**The mean nearest-neighbour distance of NbN (WC type) as a function of thickness of a film with (11-20) faces**

We seek the thickness of a film with (11-20) faces that brings the mean nearest-neighbour distance of NbN (WC type) to 2.151 Å. The tolerance is 0.002 Å. Calculations use PBEsol in VASP. Calculations are available only at 5.9, 7.3, 8.8 and 10.3 Å.

We start at 7.3 Å. This gives 2.130 Å.

Too low so far. With one run, the way is unclear. We test 10.3 Å, which gives 2.152 Å. It matches the target of 2.151 Å within the tolerance. No further runs are needed.